We have 10 crystals of space group Imma and want one whose shear modulus is 59.42 GPa, give or take 3.00 GPa. The shear modulus is calculated with PET-OMat-S in UPET, one candidate at a time. From previous calculations we know the volume per atom for every candidate. Here they are:

```
candidate  volume per atom (Å³)
TiVW                       16.1
LiCo2O4                     9.4
YZnSn                      22.7
FeCoB2                      7.9
Mg2SnO4                    12.0
NbCoRu                     14.2
LaAlRu                     20.2
SiGePb                     28.2
TiTaMo                     17.0
TiCoCu                     12.9
```

Previous calculations on crystals of space group Imma show a pattern: where the volume per atom is larger, the shear modulus is mostly lower. This steers our choice.

1. The first candidate is TiVW, and it gives 42.26 GPa.
2. That is too low, so we moved to a crystal with a smaller volume per atom: TiCoCu, at 12.9 Å³. It gives 61.21 GPa.

With that, we have found the crystal we wanted, and no further candidates need checking.